The aim is to find the biaxial strain in the (0001) plane at which the maximum zone-centre phonon frequency without LO shift of SrSn2As2 (R-3m) equals 173.92 cm⁻¹ to within 0.60 cm⁻¹. Calculations were performed with MACE-MPA-0 in MACE 0.3.16. The computed settings are restricted to -1.6, -0.8, 0, +0.8 and +1.6 %.

The first run, at 0 %, gives 176.43 cm⁻¹.

This is above the target. A single run does not show which direction to take, so a second run was made at -0.8 %, giving 179.21 cm⁻¹.

The last two results, connected by a straight line, meet the target at about +0.72 %. At +0.8 %, the closest available setting, the result is 173.68 cm⁻¹.

With this result inside the tolerance, the search is complete. It required three runs.